Runs with PBE in SIESTA 5.4.2 are used to find the pressure that brings the Fermi velocity of TiAl2Ag (P4/mmm) to 4.56 ×10⁵ m/s, within 0.01 ×10⁵ m/s. Calculations are available only at 0, 1.5, 3, 4.5 and 6 GPa.

A first run at 6 GPa yields 4.63 ×10⁵ m/s. At the first setting, which lies at one end of those available, the value is too high. It follows that the next candidate is 4.5 GPa. This run gives 4.60 ×10⁵ m/s. A straight line through the last two runs reaches the target at about 2.5 GPa. The nearest available setting, 3 GPa, gives 4.56 ×10⁵ m/s. This is within the tolerance, so the search ends after three runs.